Which of 13 crystals of space group Cc comes to a Young's modulus of 199.09 GPa, within 8.00 GPa, is found by calculating the candidates one after another with MACE-MPA-0 in MACE 0.3.16.

For each of the candidates, the volume per atom is known from previous calculations:

| candidate | volume per atom (Å³) |
|---|---|
| Mg2SiSnO6 | 12.0 |
| BaGa2O4 | 16.5 |
| ZrSiN2O | 15.6 |
| ScIn2N3 | 15.6 |
| TaSbO5 | 12.2 |
| MnAgAsS3 | 22.3 |
| Hf2SiN4 | 11.7 |
| YNbCd2O6 | 15.4 |
| AlP3O9 | 12.2 |
| FeCoB2 | 7.7 |
| AlGaSe3 | 25.9 |
| Lu4NbAlO10 | 14.2 |
| Ti2N2O | 10.7 |

In earlier results for crystals of space group Cc, the volume per atom and the Young's modulus have mostly moved in opposite directions, so that a larger volume per atom meant a lower Young's modulus. The search follows this trend.

For Lu4NbAlO10, tried first, the Young's modulus is 112.43 GPa. The last result lies below the target, which calls for a smaller volume per atom. The candidate Ti2N2O, at 10.7 Å³, yields 236.71 GPa. A linear estimate from the two latest results suggests a volume per atom of roughly 11.8 Å³. Among those not yet tried, Hf2SiN4 is nearest, with 11.7 Å³. Its result is 199.10 GPa. This is close enough to the target of 199.09 GPa, so this crystal is the one the search was looking for, found after three runs.